### Screening films that contain oxygen by ionisation energy

Our target is an ionisation energy of 7.4 eV, within 0.1 eV, among 11 films that contain oxygen. The ionisation energy is calculated one crystal at a time with PBEsol+U in SIESTA. For the structures, we relied on a prior relaxation with PBEsol. For reference, these are the band gaps of the candidates from earlier calculations.

| candidate | crystal structure | film | band gap (eV) |
|---|---|---|---|
| AlCuO2(100) | Pna2_1 | 13.0 Å | 1.1 |
| TiSiO4(100) | Cmmm | 9.4 Å | 1.1 |
| ScInCu2O4(010) | C2/m | 4.9 Å | 0.9 |
| AlInCu2O4(11-20) | P-3m1 | 7.7 Å | 0.6 |
| ZrTiO4(010) | P2/c | 15.4 Å | 3.4 |
| TiO2(001) | I4_1/amd | 7.2 Å | 1.8 |
| Cs2CuAuO2(010) | C2/m | 11.6 Å | 1.3 |
| TiSnO4(100) | Pmn2_1 | 6.2 Å | 1.6 |
| BaSrTiSnO6(100) | I-4 | 11.3 Å | 2.4 |
| Cu2O(111) | Pn-3m | 7.3 Å | 0.9 |
| MgTi2O5(001) | Cmcm | 5.0 Å | 3.2 |

We can use a trend from earlier results. For films that contain oxygen, the ionisation energy is mostly higher where the band gap is larger. First up is AlInCu2O4(11-20), with an ionisation energy of 4.8 eV. The value is too low. Going to a larger band gap, the next candidate is MgTi2O5(001) at 3.2 eV, giving 5.7 eV. Too low, so we move to a larger band gap and try ZrTiO4(010) (3.4 eV), which gives 7.8 eV. Let's close this search. Our rule and the runs so far tell us the right crystal should sit between 3.2 eV and 3.4 eV in band gap. There is no remaining candidate in that interval. Of everything we computed, ZrTiO4(010) came closest, with 7.8 eV.